The aim is to find the pressure at which TiSiO4 (R-3m) has a mean nearest-neighbour distance of 1.6802 Å (tolerance 0.0020 Å). Calculations were run with PBE in VASP 6.6.1. The available settings are limited to 0, 2, 4 and 8 GPa.

The first run, at 0 GPa, gives 1.6979 Å.
It is known that pressure usually brings the atoms closer together. As the value at this point was too high, 4 GPa was chosen next and returned 1.6808 Å.
The value is accepted, being within the tolerance, and the search ends.